We go through 12 crystals with the cubic perovskite structure one at a time, computing the lattice parameter a with PBE in VASP 6.6.1, until one lands within 0.040 Å of 4.784 Å. For guidance we list the known mean atomic mass of each candidate:

| candidate | mean atomic mass (u) |
|---|---|
| RbSbS3 | 61 |
| ZrMoS3 | 57 |
| PdRuGe3 | 85 |
| CsPbCl3 | 89 |
| CsPbBr3 | 116 |
| RuBrCl3 | 57 |
| CsBH3 | 29 |
| ZrInS3 | 60 |
| CsPbF3 | 79 |
| RbCrBr3 | 75 |
| PtTeSe3 | 112 |
| CaNdAu3 | 155 |

Within crystals with the cubic perovskite structure, earlier results show that a higher mean atomic mass mostly means a larger lattice parameter a. The search relies on this rule for these crystals only.

1. We start with CsBH3 and get 3.785 Å.
2. The result lies below the target. Next is PdRuGe3, whose mean atomic mass is higher (85 u), and it yields 4.744 Å.

This crystal fits 4.784 Å, so the search closes after two runs.